### Looking through crystals with the fcc structure for the right elastic constant C11

Target: an elastic constant C11 of 45.0 GPa, within 4.0 GPa, among 9 crystals with the fcc structure. Each candidate is calculated separately with PBE in CP2K. Here is the volume per atom for each candidate, taken from earlier calculations.

| candidate | volume per atom (Å³) |
|---|---|
| Sc | 24.721 |
| Ge | 20.210 |
| Hf | 22.594 |
| Sn | 28.885 |
| Au | 17.855 |
| Lu | 29.067 |
| Y | 32.659 |
| Zr | 23.207 |
| Tc | 14.658 |

Among crystals with the fcc structure, a larger volume per atom has mostly gone with a lower elastic constant C11 in earlier results, so the search uses that as a guide.

First candidate: Ge. Its elastic constant C11 comes out at 57.3 GPa.

The result is above the target, so the next candidate should have a larger volume per atom. Hf has 22.594 Å³ and comes out at 140.9 GPa.

Against the rule of thumb, Hf moved away from the target. Volume per atom is a guide, not the whole story. Since the value is too high, we pick a candidate with a larger volume per atom. That is Sn, at 28.885 Å³, which yields 45.3 GPa.

That is the one. Finished after three runs.